Target for this search: a reflectance at 589 nm of 16.9 % for Rb2KNb3O9 (P3m1), within 0.1 %, set by choosing the pressure. The runs are done with r2SCAN in VASP 6.6.1. The available settings are 0, 3, 6 and 12 GPa, and runs at settings in between are not possible.

The first run, at 0 GPa, gives 16.3 %.
Too low at the extreme setting means the remaining settings are all on one side. The next run uses 3 GPa and returns 16.9 %.
This lies within the tolerance, so the search ends here.